At what share of Si replaced by Ge does SiO2 (P4_12_12) attain a formation energy of -1.6885 eV/atom, to within 0.0600 eV/atom? Calculations with PBEsol in VASP are used to answer this. Calculations are available only at the following settings: 0, 25, 50, 75 and 100 %.

The first run, at 50 %, gives -2.2765 eV/atom. The value is too low. Since one run alone does not indicate the direction, a further calculation is performed at 25 %. It yields -2.5801 eV/atom. Drawing a straight line through the two most recent points, one expects the target at roughly 98 %. The run at 100 %, the nearest available setting, gives -1.6965 eV/atom. This value satisfies the tolerance, and the search therefore ends.

The table that follows lists each of the runs described above, ordered as they were performed.

\begin{tabular}{lr}
\hline
share replaced (\%) & formation energy (eV/atom) \\
\hline
50 & -2.2765 \\
25 & -2.5801 \\
100 & -1.6965 \\
\hline
\end{tabular}